The aim is a band gap of 0.931 eV for PtSnSe4 (single layer), within 0.010 eV, by changing the biaxial strain in its plane. Each setting was calculated with PBEsol, using GPAW. Keep in mind that we can only run the calculations at -1.2, 0, +1.2 and +2.4 %, so the answer has to be one of those settings.

At 0 %, the starting point, the result is 0.791 eV. The value is too low, but a single run cannot show which way the setting should change. A second run at −1.2 % gives 0.715 eV. Drawing a straight line through the last two results puts the target at roughly +2.2 %. The closest setting I could use is +2.4 %, and it gives 0.927 eV. Since this is within the tolerance, the search is finished, with three runs in total.